## Picking one of the crystals of two elements by its mean nearest-neighbour distance

Using HSE06 in the unnamed code, I went through 15 crystals of two elements one at a time to find one with a mean nearest-neighbour distance of 2.430 Å, allowing 0.030 Å. I already had the mean atomic mass for all candidates:

```json
[
  {"candidate": "TaAu3", "structure": "P4/mmm", "mean atomic mass (u)": 192.96},
  {"candidate": "SrS3", "structure": "Aea2", "mean atomic mass (u)": 45.95},
  {"candidate": "Pt3Re", "structure": "I4/mmm", "mean atomic mass (u)": 192.86},
  {"candidate": "MoAs", "structure": "NiAs type", "mean atomic mass (u)": 85.44},
  {"candidate": "PbTe", "structure": "rock salt", "mean atomic mass (u)": 167.40},
  {"candidate": "Nb3Rh", "structure": "Pm-3n", "mean atomic mass (u)": 95.41},
  {"candidate": "Nb3Ru", "structure": "Fm-3m", "mean atomic mass (u)": 94.95},
  {"candidate": "TaPt4", "structure": "I4/m", "mean atomic mass (u)": 192.25},
  {"candidate": "Ge5C", "structure": "Imm2", "mean atomic mass (u)": 62.53},
  {"candidate": "VGe", "structure": "P2_13", "mean atomic mass (u)": 61.79},
  {"candidate": "Nb2C", "structure": "P-31m", "mean atomic mass (u)": 65.94},
  {"candidate": "CoNi", "structure": "CsCl type", "mean atomic mass (u)": 58.81},
  {"candidate": "FeSb", "structure": "P6/mmm", "mean atomic mass (u)": 88.80},
  {"candidate": "GaN", "structure": "zinc blende", "mean atomic mass (u)": 41.87},
  {"candidate": "NiTe2", "structure": "CdI2 type", "mean atomic mass (u)": 104.63}
]
```

I relied on a trend seen in earlier results for crystals of two elements: a higher mean atomic mass mostly came with a larger mean nearest-neighbour distance.

The search began with PbTe, for which I got 3.259 Å.

Too high, so I moved to a lower mean atomic mass and tried SrS3, whose mean atomic mass is 45.95 u. The result was 2.303 Å.

A linear estimate from the previous two results put the target at a mean atomic mass near 62.08 u. Next was VGe, whose mean atomic mass of 61.79 u was the closest left, and it came out at 2.425 Å.

The result was within the tolerance, so the search among the crystals ended here after three runs.